The aim was to find the strain along [001] under uniaxial stress that brings the uniaxial stress of SiGeO4 (Cmmm) to -5.34 GPa, within 1.00 GPa. The calculations used PBEsol in Quantum ESPRESSO. The accessible settings are restricted to -2, -1, +1 and +2 %.

The starting point was +2 %, which gave 9.29 GPa.

So far the result is too high. It is known that more stretching needs more tensile stress. The search therefore moves to +1 %. There the value is 4.79 GPa.

From the last two runs, a linear estimate puts the target at about -1.3 %. The run at the nearest setting, -1 %, yielded -5.14 GPa.

This lies within the tolerance of the target value. No further runs are needed.